**Finding the share of Se replaced by S at which Se (P3_121) reaches a target lattice parameter c**

At what share of Se replaced by S is the lattice parameter c of Se (P3_121) 4.807 Å, to within 0.040 Å? We find out with PBE+D3(BJ) calculations in VASP. Runs are possible only at 0, 16.7, 50, 83.3 and 100 %.

Starting at 16.7 %, the calculation returns 5.013 Å. The value lies above the target, and a single point gives no direction. We therefore try 50 % and get 4.781 Å. That is within the tolerance. The search ends after two runs. To reach 4.807 Å exactly, interpolation suggests a setting of about 46.3 %.